**Finding the biaxial strain in the (110) plane at which HfIn3N4 (Pm-3m) reaches a target volume per atom**

The aim is the biaxial strain in the (110) plane at which HfIn3N4 (Pm-3m) has a volume per atom of 13.523 Å³, to within 0.020 Å³. Calculations use rVV10 in VASP. The available settings are -0.8, 0, +0.8 and +1.6 %. No other setting can be run.

A first run at 0 % yields 13.415 Å³.

It is known that stretching a crystal usually gives it more volume. Because the current value is too low, the next run used +0.8 % and obtained 13.531 Å³.

Since the result is within the tolerance, the search ends.

Interpolating between the runs places exactly 13.523 Å³ near +0.745 %.